Which of 9 sheets that contain copper has an electron affinity of 5.13 eV, within 0.05 eV? The electron affinity is calculated with PBE in Quantum ESPRESSO 7.5, one candidate at a time.

Previous calculations supply the band gap for all candidates. They are collected in the following table.

| candidate | band gap (eV) |
|---|---|
| Cu2SO4 | 2.091 |
| Cu2ReBr6 | 0.507 |
| CuI | 2.080 |
| LiCuBr2 | 2.327 |
| CuBr | 1.547 |
| Cu2Te4BrCl | 0.854 |
| CuTe2Br | 0.860 |
| CuTe2Cl | 0.849 |
| CuCl | 1.504 |

For sheets that contain copper, earlier results link band gap and electron affinity: where the band gap is larger, the electron affinity is mostly smaller. This trend guides the choice.

First comes CuI, whose electron affinity is 2.68 eV.

Too low, so we move to a smaller band gap. For Cu2ReBr6, with 0.507 eV, the result is 5.10 eV.

This crystal is the one sought, and the search ends.